Calculations with PET-OMat-S in UPET are used to find at which biaxial strain in the (0001) plane the in-plane stress of GeSb2Te2Se2 (R-3m) comes to -1.9 GPa, within 0.2 GPa. The choice of setting is limited to -3, -1.5, +1.5 and +3 %.

First run: +3 %, giving 1.7 GPa.

So far the value is too high. We know that more stretching needs more tensile stress. The search therefore moves to +1.5 % and obtains 0.9 GPa.

From a straight line through the last two points, the target lies at about -3.7 %. The run at -3 % gives -1.9 GPa.

The result meets the target of -1.9 GPa within the tolerance. The search ends after three runs.